Setting the volume per atom of Si2GeO6 (C2) with the strain along [100] under uniaxial stress: a worked example

The target is a volume per atom of 13.91 Å³ for Si2GeO6 (C2). A deviation of up to 0.01 Å³ is acceptable. We change the strain along [100] under uniaxial stress and calculate with rigid-ion Morse in LAMMPS. Only the following settings can be chosen for a run: 0, +1, +2 and +3 %.

At +3 %, the first calculation yields 13.98 Å³. The current value is too high. Here the physics helps, since stretching a crystal usually gives it more volume. The next setting is therefore +1 %. It gives 13.83 Å³. A linear estimate from the last two runs points to about +2.1 %. We cannot use that exact value. The closest setting is +2 %, and it gives 13.91 Å³. We have hit the target within the tolerance. The search is over.

Here are all the runs from this text, one per row, in the order they were made.

| strain (%) | volume per atom (Å³) |
|---|---|
| 3 | 13.98 |
| 1 | 13.83 |
| 2 | 13.91 |